### The biaxial strain in the (001) plane at which AlB2N3 (I-4m2) reaches a given density

This part of the data set asks at which biaxial strain in the (001) plane the density of AlB2N3 (I-4m2) reaches 3.40 g/cm³, within 0.01 g/cm³. The answer comes from calculations with PBEsol in VASP 6.6.1. The data set contains runs for -1.6, -0.8, 0, +0.8 and +1.6 %, and for no other settings.

The first run, at 0 %, gives 3.45 g/cm³. We know that stretching a crystal usually lowers its density. With the value so far too high, the next run is placed at +1.6 %. It gives 3.37 g/cm³.

Following a straight line through the two most recent runs, the target would be met at roughly +1.00 %. At +0.8 %, the nearest setting, the result is 3.41 g/cm³. Since this falls within the tolerance, the search is complete.

All runs from this section appear in the table that follows, listed in the order they were made.

```
strain (%)	density (g/cm³)
0	3.45
1.6	3.37
0.8	3.41
```